# Screening crystals of space group F-43m that contain tin for a chosen density

Our task is to find, among 15 crystals of space group F-43m that contain tin, a crystal whose density equals 9.17 g/cm³ within 0.10 g/cm³. Calculations with PBE in SIESTA 5.4.2 are carried out for one candidate at a time.

For all candidates, the mean atomic mass is known in advance. The values are as follows.

| candidate | mean atomic mass (u) |
|---|---|
| LiMgPdSn | 64 |
| KSrSnBiO6 | 55 |
| HfSnO4 | 60 |
| InNiCuSn | 89 |
| Cu2AgSn | 88 |
| LiMgAuSn | 87 |
| NiCuAgSn | 87 |
| NiCu2Sn | 76 |
| MnCoNiSn | 73 |
| Cu2PdSn | 88 |
| MgAgAuSn | 112 |
| MgAu4Sn | 155 |
| MgCu4Sn | 66 |
| LiMgPtSn | 86 |
| MgAg4Sn | 96 |

Earlier results for crystals of space group F-43m that contain tin show that those with a higher mean atomic mass mostly have a higher density as well. This guides the choice of the next candidate.

The first candidate is MnCoNiSn. Its density comes out as 8.67 g/cm³. Too low a value calls for a higher mean atomic mass. The next candidate is NiCu2Sn, at 76 u, and it yields 8.97 g/cm³. Since the value is too low, the next candidate should have a higher mean atomic mass. We choose LiMgPtSn (86 u), which gives 8.27 g/cm³. The result for LiMgPtSn does not follow the expected tendency, moving away from the target. We conclude that the mean atomic mass is not all that counts and carry on. Since the value is too low, the next candidate should have a higher mean atomic mass. We choose MgAg4Sn (96 u), which gives 7.82 g/cm³. The result for MgAg4Sn has moved away from the target, contrary to the rule of thumb. Evidently the mean atomic mass is not all that determines the outcome. The search continues. As the result is too low, we proceed to MgAgAuSn, whose mean atomic mass of 112 u is higher. The calculation gives 9.24 g/cm³. This meets the requirement, and the search is complete after five runs.